The density of PbTiO3 (P4mm) as a function of strain along [001] under uniaxial stress

The task is to find the strain along [001] under uniaxial stress at which PbTiO3 (P4mm) has a density of 7.17 g/cm³, to within 0.01 g/cm³. Calculations with PBE, run in VASP 6.6.1, are used for this. Runs can be carried out at -2.25, -1.5, -0.75 and 0 %, and at no other setting.

Starting at -2.25 %, the calculation gives 7.26 g/cm³. Result so far: too high. Physical basis for the next step: stretching a crystal usually lowers its density. Next setting: -1.5 %, giving 7.23 g/cm³. From a linear estimate based on the last two runs, the target should be reached at roughly 0.00 %. The nearest available setting is 0 %, so the next run is made there. It gives 7.16 g/cm³. This agrees with the target of 7.17 g/cm³ to within the tolerance, which ends the search after three runs.